# AlN (wurtzite): setting the volume per atom by adjusting the strain along [11-20] under uniaxial stress

The question was at which strain along [11-20] under uniaxial stress the volume per atom of AlN (wurtzite) reaches 10.462 Å³, to within 0.006 Å³. I've tried to answer it with PET-OMAD-S calculations in UPET. The calculations can only be run at 0, +0.8, +1.6 and +2.4 %.

At +1.6 %, the starting point, the result was 10.548 Å³. So far the value had come out too high. As stretching a crystal usually gives it more volume, the sensible next step was +0.8 %, and that run gave 10.508 Å³. Going by a straight line through the two most recent runs, the target should lie near −0.12 %. I used the nearest available setting, 0 %, which gave 10.465 Å³. That falls within the tolerance, so no further runs were needed.